**Finding the biaxial strain in the (001) plane that gives NaFeO2 (C2/m) a chosen maximum atomic spin moment**

We want to know at which biaxial strain in the (001) plane the maximum atomic spin moment of NaFeO2 (C2/m) comes to 3.472 μB, allowing a deviation of 0.008 μB. Calculations with AM05 in SIESTA give the answer. The set of allowed settings is limited to -2, -1, 0, +1 and +2 %.

The first run, at +2 %, gives 3.636 μB.

The first run was made at an extreme setting, and the result was above the target. This leaves settings on one side only. We therefore try 0 % next and obtain 3.600 μB.

The direction is right and the step too small. The next run, at -1 %, gives 3.578 μB.

That step was in the right direction, but short of the target. A run further on, at -2 %, gives 3.467 μB.

With this result close enough to 3.472 μB, the search ends after four runs.

For exactly 3.472 μB, interpolation between the runs gives a setting of about -1.95 %.